This section shows how the pressure needed for a mean nearest-neighbour distance of 2.4290 Å in MoP (WC type) can be found by calculation. We accept a deviation of 0.0020 Å and use MACE-MPA-0 in MACE. Only the settings 0, 2.5, 5 and 10 GPa are available for the calculations.

A first calculation is made at 0 GPa. The result is 2.4382 Å.

The value so far is too high. We know that pressure usually brings the atoms closer together, so the next setting to try is 2.5 GPa. It gives 2.4303 Å. With this result the target is met within the tolerance. In total the search required two runs.